Which share of Ga replaced by In gives GaCuO2 (R-3m) the Poisson's ratio we want?

For GaCuO2 (R-3m), which share of Ga replaced by In gives a Poisson's ratio of 0.361, within 0.002? I find out by running PBEsol calculations in VASP. You can choose among 0, 33.3, 66.7 and 100 %, since these are the settings at which runs can be done.

I start at 33.3 % and get 0.348. Too low, but from one point I do not know which way to move. A second run at 100 % gives 0.375.

A straight line through the last two runs reaches the target at about 65 %. The nearest setting available is 66.7 %, and it gives 0.361. That is close enough to 0.361, and the search ends.